We calculate the density of ZrPt3Se8 (P2/m) with PBE+D3(BJ) in VASP at several values of the biaxial strain in the (001) plane, and stop when it reaches 8.513 g/cm³ within 0.006 g/cm³. We restrict the search to -0.8, 0, +0.8 and +1.6 %, since the setup allows runs at these settings only.

The first result is 8.471 g/cm³, at 0 %. The result so far is too low. Since stretching a crystal usually lowers its density, the search moves to -0.8 %, which gives 8.511 g/cm³. The value is close enough to 8.513 g/cm³, so no further runs follow.